We looked for the pressure at which Nb3Co2NiRu6 (Pmm2) has a lattice parameter b of 3.7839 Å, to within 0.0030 Å, using PET-OMat-S in UPET. Calculations could be set up at 0, 4, 8 and 12 GPa and at no other settings.

A first run was made at 0 GPa and gave 3.8421 Å. Because pressure usually shortens the lattice parameters and the last result was too high, the next setting followed directly: 8 GPa. Its run gave 3.8021 Å. A straight line through the last two runs reached the target at about 11.6 GPa. The nearest available setting was 12 GPa, which gave 3.7847 Å. That result met the target of 3.7839 Å, and no further runs were made.